The task was to find which of 11 crystals that contain zinc had an elastic constant C12 of 127 GPa, within 3 GPa. The elastic constant C12 was calculated with PET-MAD-S 1.6 in UPET 0.3.1 for one candidate at a time. From earlier calculations, the volume per atom of every candidate was already known. These values are listed below.

```
candidate,structure,volume per atom (Å³)
MgZn2AsP,P3m1,18.210
ZnSnAs2,I-42d,25.311
Zr2Zn,I4/mmm,20.368
Zn2Hg2SeS3,P3m1,23.551
Sc4Zn2CuIr,R-3m,17.543
ZnHg3Te3Se,R3m,32.205
ZnSnAs2,P3m1,25.455
ZnO,wurtzite,11.802
TiZn,CsCl type,15.317
RbZnBi,P4/nmm,33.122
ZnAl7,R-3m,15.733
```

The choice was guided by earlier results for crystals that contain zinc, in which a larger volume per atom was mostly found together with a lower elastic constant C12.

For the first candidate, MgZn2AsP, the elastic constant C12 was 55 GPa. To bring the value up, a candidate with a smaller volume per atom was needed. The choice was ZnO, at 11.802 Å³, and its result was 129 GPa. This was the crystal that was being looked for, so the search ended.